# Which of the films with (11-20) faces has the wanted surface energy?

We have 11 films with (11-20) faces. We look for one with a surface energy of 1.01 J/m², within 0.08 J/m². Each candidate is calculated separately with r2SCAN, using the unnamed code. Start with what is known. Earlier calculations give the following mean nearest-neighbour distances for the candidates.

```
candidate        crystal structure    film  mean nearest-neighbour distance (Å)
Al3As2P(11-20)                P3m1   4.0 Å                               2.3393
GaInP2(11-20)                 R-3m   5.6 Å                               2.5380
Mg3N2(11-20)                  R-3c  10.8 Å                               2.0501
CuGeAsSe(11-20)                R3m   3.9 Å                               2.3370
Ni2SbAs(11-20)               P-6m2   7.5 Å                               2.3939
NbN(11-20)                 WC type   4.4 Å                               2.1130
In3AsP2(11-20)                P3m1   6.3 Å                               2.5521
Ti6NO2(11-20)                P-31m   7.7 Å                               2.0326
InGaZnO4(11-20)                R3m   5.0 Å                               1.9303
CuAu(11-20)                WC type   8.6 Å                               2.5518
GaAlN2(11-20)                  R3m   6.3 Å                               1.8376
```

Earlier results for films with (11-20) faces show that those with a larger mean nearest-neighbour distance mostly have a lower surface energy. We use this to choose the next candidate. The search begins with In3AsP2(11-20), which gives 0.70 J/m². This is too low. So we pick a crystal with a smaller mean nearest-neighbour distance: Ni2SbAs(11-20), with 2.3939 Å. It gives 0.99 J/m². The search ends here, since this crystal is the one we looked for.